### Setting the pressure to obtain a given lattice parameter a for SiC (P3m1)

Using PBE in GPAW 26.7.0, we determine the pressure at which SiC (P3m1) attains a lattice parameter a of 3.092 Å, to within 0.001 Å. We compute this quantity only at 0, 1.5, 3 and 4.5 GPa.

The first run, at 0 GPa, gives 3.099 Å.

Because pressure usually shortens the lattice parameters and the present value is too high, we choose 1.5 GPa as the next setting. It gives 3.092 Å.

With this value inside the tolerance around the target of 3.092 Å, the search concludes.